## Locating a given band gap among films that contain magnesium

Calculations with PBE in GPAW 26.7.0 are used to find, among 14 films that contain magnesium, one whose band gap equals 0.421 eV within 0.100 eV. One candidate is calculated at a time. The mean nearest-neighbour distance of each candidate is known from earlier calculations and is listed below.

\begin{tabular}{lrrr}
\hline
candidate & crystal structure & film & mean nearest-neighbour distance (Å) \\
\hline
CaMg(11-20) & – & 7 Å, Ca at the surface & 3.32 \\
Mg2AsI(11-20) & R3m & 8.8 Å & 2.61 \\
MgMnGe(100) & P4/nmm & 5.8 Å & 2.56 \\
MgS(001) & rock salt & 10.4 Å & 2.57 \\
Mg6SiGeSn(100) & Imm2 & 4.6 Å & 2.72 \\
MgSe(110) & zinc blende & 10.5 Å & 2.55 \\
Mg6CdPd(0001) & – & 10 Å, Pd at the surface & 2.92 \\
MgSiP2(010) & Pna2\_1 & 4.0 Å & 2.24 \\
MgTe(110) & zinc blende & 11.5 Å & 2.77 \\
Mg2Cd3Te4Se(010) & Cm & 9.2 Å & 2.72 \\
MgCd2(0001) & – & 7 Å, Cd at the surface & 2.96 \\
CaMgS2(10-10) & R-3m & 5.6 Å & 2.55 \\
Li3MgZn4(111) & – & 14 Å, Mg at the surface & 2.63 \\
SrCa2MgPb2(100) & Pmn2\_1 & 10.2 Å & 3.08 \\
\hline
\end{tabular}

Among films that contain magnesium, a larger mean nearest-neighbour distance has mostly gone with a smaller band gap in earlier results, and the search uses this as a guide. MgSe(110) is taken first. Its band gap comes out as 2.652 eV. To bring the result down, a crystal with a larger mean nearest-neighbour distance is chosen, namely SrCa2MgPb2(100) at 3.08 Å, and it yields 0.000 eV. On a straight line through the last two points, the target corresponds to a mean nearest-neighbour distance of approximately 3.00 Å. The nearest remaining crystal, MgCd2(0001) (2.96 Å), gives 0.000 eV. Too low, so the search moves to a smaller mean nearest-neighbour distance. Mg6CdPd(0001), with 2.92 Å, gives 0.000 eV. This result is too low. A crystal with a smaller mean nearest-neighbour distance is therefore next. This is Mg6SiGeSn(100), with a mean nearest-neighbour distance of 2.72 Å. It gives 0.486 eV. This value lies within the tolerance, which identifies the crystal sought. The search stops after five runs.